# Screening films that contain aluminium for a target ionisation energy

Among 14 films that contain aluminium, we look for an ionisation energy of 5.389 eV. Anything within 0.060 eV will do. The ionisation energy comes from r2SCAN calculations in GPAW, done for one candidate after another.

From earlier calculations, we have the following values of band gap.

| candidate | crystal structure | film | band gap (eV) |
|---|---|---|---|
| Al2InPN2(11-20) | P3m1 | 3.5 Å | 2.345 |
| Al2InSbAs2(100) | Imm2 | 4.2 Å | 1.799 |
| Al3Sb2As(010) | Imm2 | 19.1 Å | 0.934 |
| AlIn2SbAs2(010) | Imm2 | 4.3 Å | 1.297 |
| Al7As5N2(110) | – | 14 Å, N at the surface | 0.307 |
| AlGaBAs3(11-20) | P3m1 | 5.8 Å | 0.531 |
| Al3As2P(100) | I-4m2 | 6.0 Å | 0.649 |
| AlGeP(11-20) | P3m1 | 7.8 Å | 0.725 |
| AlAgO2(010) | Pna2_1 | 6.9 Å | 1.302 |
| AlGaInAs3(10-10) | P6_3mc | 3.5 Å | 1.909 |
| AlIn2As3(100) | I-4m2 | 8.4 Å | 1.365 |
| AlP(11-20) | wurtzite | 3.9 Å | 2.582 |
| AlAs(110) | zinc blende | 14.1 Å | 1.226 |
| NbAlO4(001) | C2/m | 12.3 Å | 3.718 |

We can use a trend seen in films that contain aluminium. Those with a larger band gap mostly have a higher ionisation energy.

1. First up: AlIn2As3(100). We get an ionisation energy of 5.249 eV.
2. With the result below the target, the search moved to Al2InSbAs2(100), whose band gap is larger at 1.799 eV, and obtained 5.365 eV.

This crystal is the one we were looking for.